Which of these 14 crystals that contain cadmium has a volume per atom of 24.4 Å³, within 0.5 Å³? We calculate the volume per atom one candidate at a time with r2SCAN in GPAW. This table gives the known mean atomic mass for every candidate.

```
candidate     structure  mean atomic mass (u)
CaZn6CdS8         P-42m                    50
Cd4Se3S            P3m1                    90
Mg5CdO6          P4/mmm                    27
Cd2Hg2SeS3         Pmm2                   100
Cd2Hg2Te2SeS       Pmm2                   124
CdHgC2S6            R-3                    53
MgCd2S3          P6_3mc                    58
Mg3Zn2CdTe6        P31m                    90
CaCd          CsCl type                    76
Cd4Sb2Se          P-6m2                   110
GaCdS2Cl           P2/m                    56
Cd2TeSe              Cm                   108
Cd3PtTeSe3       P4/mmm                   112
LaCeCd3Pb3        P-4m2                   155
```

We can use what is known for crystals that contain cadmium. In earlier results, those with a higher mean atomic mass mostly had a larger volume per atom, so that is how we pick.

The first calculation, for Mg5CdO6, gives a volume per atom of 10.2 Å³.

Too low. We move to a higher mean atomic mass and take Cd4Sb2Se, with 110 u, which gives 33.7 Å³.

From the last two results, a straight line gives a mean atomic mass of about 77 u. Closest among the rest is CaCd at 76 u, which gives 27.8 Å³.

A linear estimate through the last two points suggests a mean atomic mass near 56 u. GaCdS2Cl, with 56 u, is the nearest candidate left, and it gives 23.1 Å³.

A straight line through the last two results puts the target at a mean atomic mass of about 62 u. The nearest remaining candidate is MgCd2S3, at 58 u, and it gives 24.4 Å³.

That is close enough to 24.4 Å³. This crystal is the answer, and the search took five runs.